## The biaxial strain in the (001) plane that gives Ge3SnTeSe3 (Pm) a chosen volume per atom

Runs with rev-vdW-DF2 in CP2K determine the biaxial strain in the (001) plane at which Ge3SnTeSe3 (Pm) has a volume per atom of 27.75 Å³, within 0.07 Å³. Runs are possible at -1.2, 0, +1.2 and +2.4 % only.

At 0 %, the first calculation gives 27.24 Å³.

So far the result is too low, and stretching a crystal usually gives it more volume. The next run therefore uses +1.2 % and yields 27.73 Å³.

The run at +1.2 % meets the target of 27.75 Å³ with 27.73 Å³, after two runs in all.